Which of 15 crystals that contain aluminium has a minimum direct gap of 2.060 eV, within 0.100 eV? We calculate the minimum direct gap one candidate at a time with r2SCAN in VASP. Structural relaxation was done beforehand, with PBE. The table below gives the known mean atomic mass of every candidate.

\begin{tabular}{lrr}
\hline
candidate & structure & mean atomic mass (u) \\
\hline
AlInO3 & R3m & 38 \\
AlIn3As4 & P-43m & 84 \\
AlGa2N3 & P3m1 & 35 \\
Al2O3 & R-3 & 20 \\
AlBN2 & P-4m2 & 16 \\
Al3Ga3Sb2As4 & Cm & 69 \\
Al2Ga3Sb5 & R3m & 87 \\
YSc3Al2N6 & Cm & 30 \\
Al2GaN3 & Immm & 28 \\
YAlN2 & R3m & 36 \\
AlGaIn2As4 & P3m1 & 78 \\
AlCuS2 & I-42d & 39 \\
CdAl2O4 & spinel & 33 \\
AlInSbP & R3m & 74 \\
AlGa4SbAs4 & Imm2 & 73 \\
\hline
\end{tabular}

The choice is guided by earlier results for crystals that contain aluminium, where a higher mean atomic mass mostly went along with a smaller minimum direct gap. The first candidate is AlInSbP, with a minimum direct gap of 0.400 eV. Because the result is too low, AlCuS2 is calculated next. Its mean atomic mass of 39 u is lower, and it yields 2.123 eV. The value is within the tolerance, so the search ends with this crystal after two runs.